Biaxial strain in its plane required for a target film height in NbTeSe (single layer)

The question considered is which biaxial strain in its plane brings the film height of NbTeSe (single layer) to 3.80 Å, with a tolerance of 0.01 Å. It is answered by r2SCAN calculations in the unnamed code. Results exist for the settings -2, -1, 0, +1 and +2 % only. Intermediate settings were not computed.

Starting at 0 %, the value obtained is 3.83 Å.

The value is higher than required. A second run, at +1 %, is needed to see which way it changes, and it gives 3.80 Å. The result is close enough to 3.80 Å, so no further runs are needed. The search took two runs.